Choosing the biaxial strain in its plane that gives W2Se3S (single layer) a wanted minimum direct gap

We want the biaxial strain in its plane at which W2Se3S (single layer) has a minimum direct gap of 1.6 eV, give or take 0.1 eV. To find it we run HSE06@PBE calculations with GPAW 26.7.0. Before any of this, the structures had been relaxed with a different method, PBE. We're limited here, because the only settings available for a run are 0, +1.2, +2.4 and +4.8 %.

Our opening run at 0 % yields 2.1 eV. The first run lay at the limit of the available settings, and its value is too high. Of the settings left, +1.2 % is taken next. The result is 2.0 eV.

From the last two runs, a straight line suggests about +6.0 %. So +4.8 % is next, being the nearest we have, and it comes out at 1.6 eV. That result is within the tolerance, and the search ends.